Search over 12 films that contain tin for a surface energy of 0.781 J/m², to within 0.050 J/m². Calculations: PBEsol in VASP, one crystal at a time.

Earlier calculations already give the mean nearest-neighbour distance of every candidate. Listed below.

```json
[
  {"candidate": "Si3Sn2C(010)", "crystal structure": "Imm2", "film": "5.9 Å", "mean nearest-neighbour distance (Å)": 2.20},
  {"candidate": "Cu2SnBi(11-20)", "crystal structure": "P-6m2", "film": "4.2 Å", "mean nearest-neighbour distance (Å)": 2.53},
  {"candidate": "Nb2SnS(010)", "crystal structure": "Imm2", "film": "7.1 Å", "mean nearest-neighbour distance (Å)": 2.55},
  {"candidate": "Li2AuSn(110)", "crystal structure": "F-43m", "film": "4.6 Å", "mean nearest-neighbour distance (Å)": 2.69},
  {"candidate": "AuPdSn8(010)", "crystal structure": "C222", "film": "11.6 Å", "mean nearest-neighbour distance (Å)": 2.77},
  {"candidate": "SnPb2TeSe2(010)", "crystal structure": "Immm", "film": "19.6 Å", "mean nearest-neighbour distance (Å)": 2.97},
  {"candidate": "HfSnSe4(001)", "crystal structure": "I4_1/a", "film": "13.7 Å", "mean nearest-neighbour distance (Å)": 2.62},
  {"candidate": "WSnO4(100)", "crystal structure": "Cmmm", "film": "10.2 Å", "mean nearest-neighbour distance (Å)": 1.94},
  {"candidate": "Ag3Sn(100)", "crystal structure": "Pmmn", "film": "11.9 Å", "mean nearest-neighbour distance (Å)": 2.92},
  {"candidate": "Ni3Sn(0001)", "crystal structure": "P6_3/mmc", "film": "4.2 Å", "mean nearest-neighbour distance (Å)": 2.47},
  {"candidate": "SnSiO4(010)", "crystal structure": "P2_12_12", "film": "4.9 Å", "mean nearest-neighbour distance (Å)": 1.73},
  {"candidate": "NaSnS2(11-20)", "crystal structure": "R-3m", "film": "5.8 Å", "mean nearest-neighbour distance (Å)": 2.64}
]
```

Past results for films that contain tin: where the mean nearest-neighbour distance is larger, the surface energy is mostly lower. Choosing candidates on that basis.

Run 1: Ni3Sn(0001), with a surface energy of 1.624 J/m². The value is too high, so the next pick has a larger mean nearest-neighbour distance. SnPb2TeSe2(010), with 2.97 Å, gives 0.416 J/m². The last two results, joined by a straight line, meet the target at a mean nearest-neighbour distance of about 2.82 Å. Of the remaining crystals, AuPdSn8(010) (2.77 Å) is closest. It gives 0.453 J/m². The value is too low, so the next pick has a smaller mean nearest-neighbour distance. Nb2SnS(010), with 2.55 Å, gives 1.829 J/m². A straight line through the last two results puts the target at a mean nearest-neighbour distance of about 2.72 Å. Nearest of those left is Li2AuSn(110), at 2.69 Å, and it gives 0.733 J/m². This crystal meets the target of 0.781 J/m². Search ended after five runs.